**Search over biaxial strain in the (0001) plane for a set minimum direct gap of GaAlN2 (P3m1)**

The task is to find the biaxial strain in the (0001) plane for which the minimum direct gap of GaAlN2 (P3m1) equals 2.452 eV, allowing 0.005 eV. Runs are done with PBEsol in CP2K. The crystal structures used here come from relaxations done with r2SCAN. We are restricted to -1.6, -0.8, 0, +0.8 and +1.6 %. Any other setting cannot be run.

The first calculation, at -1.6 %, comes out at 2.512 eV. An end setting was used first and its value is too high. Only one side is left to search, and 0 % comes next, with 2.482 eV.

A straight line through the last two runs reaches the target at about +1.60 %. Nearest available setting is +1.6 %, which gives 2.409 eV. The last two runs, joined by a straight line, meet the target at roughly +0.66 %. Using +0.8 %, the nearest available, gives 2.450 eV. This is close enough to 2.452 eV, so the search ends here, after four runs.